The target is a mean nearest-neighbour distance of 1.9592 Å ± 0.0010 Å for NiB (Cmcm). The biaxial strain in the (001) plane is varied and each setting is evaluated with PBEsol in VASP 6.6.1. Calculations are available only at the following settings: 0, +1, +2 and +3 %.

The search starts at 0 %, giving 1.9354 Å. It is known that stretching a crystal usually moves its atoms apart. As the value so far is too low, the search moves to +2 %, which gives 1.9511 Å. From a straight line through the last two runs, the target lies at about +3.0 %. The run at +3 %, the closest available setting, gives 1.9593 Å. This meets the target of 1.9592 Å within tolerance, and the search stops.